Which of the crystals of space group I4_1/amd has the wanted minimum direct gap

A minimum direct gap of 1.61 eV, within 0.10 eV, is sought among 13 crystals of space group I4_1/amd. The minimum direct gap of each candidate is obtained separately from a PBE calculation in VASP.

Earlier calculations give the formation energy of each candidate, as listed in the table below.

| candidate | formation energy (eV/atom) |
|---|---|
| LaNO4 | -1.40 |
| CsReO4 | -1.88 |
| MgZnCl4 | -1.10 |
| TaBO4 | -2.69 |
| CsReS4 | -0.58 |
| BiVO4 | -2.00 |
| LaAgO2 | -2.15 |
| MgZnF4 | -2.77 |
| SrWO4 | -2.66 |
| BiNO4 | -0.31 |
| CsReSe4 | -0.43 |
| WPbO4 | -1.92 |
| ScAgSe2 | -1.02 |

Among crystals of space group I4_1/amd, a higher formation energy has generally gone together with a smaller minimum direct gap in earlier results, which helps to decide which candidate to try. Starting with LaNO4, the calculation gives 3.40 eV. To bring the result down, a crystal with a higher formation energy is needed, and CsReSe4, with a formation energy of -0.43 eV/atom, gives 0.66 eV. By a linear estimate from the last two results, the target corresponds to a formation energy near -0.77 eV/atom. The closest remaining candidate is CsReS4 (-0.58 eV/atom), which yields 1.24 eV. That is too low, so a crystal with a lower formation energy is chosen next: ScAgSe2, whose formation energy is -1.02 eV/atom. It gives 1.05 eV. The result for ScAgSe2 moved away from the target, against the rule of thumb, so the formation energy is clearly not all that counts. The search continues nonetheless. As the result is too low, the search moves to a lower formation energy and takes MgZnCl4 (-1.10 eV/atom), which comes out at 1.61 eV. This result lies within the tolerance, and the crystal is the one sought.